Let's find which of 9 crystals that contain lanthanum reaches a formation energy of -2.6094 eV/atom, within 0.0800 eV/atom. The formation energy of each candidate comes from PBEsol in SIESTA, one at a time. Here's the mean atomic mass of each candidate, known before we start.

```
candidate    structure  mean atomic mass (u)
Li2La2Si2Sn     Cmc2_1                 66.65
LaScAu2O4         C2/m                 80.23
LaTaSe4         Cmc2_1                105.96
La2SnPbO6       P4/mmm                 69.97
KLaSi2O6        Pmn2_1                 33.02
LaGe              Pnma                105.77
CaLa2FeO6          R-3                 46.97
La2AsN          P4/nmm                 91.69
LaScO3            P2/m                 46.37
```

For crystals that contain lanthanum, the mean atomic mass and the formation energy have mostly risen together in earlier results: a higher mean atomic mass, a higher formation energy. That tells us where to look next.

We start with LaGe, and its formation energy comes out at -0.8819 eV/atom.

The result is above the target, so we pick a crystal with a lower mean atomic mass, namely Li2La2Si2Sn at 66.65 u, and get -0.6061 eV/atom.

The rule of thumb doesn't hold for Li2La2Si2Sn: the result got further from the target, so other things matter besides the mean atomic mass. We're over the target, so the next candidate should have a lower mean atomic mass. KLaSi2O6 has 33.02 u, and it comes out at -2.5887 eV/atom.

So this crystal is the match, and the search ends after three runs.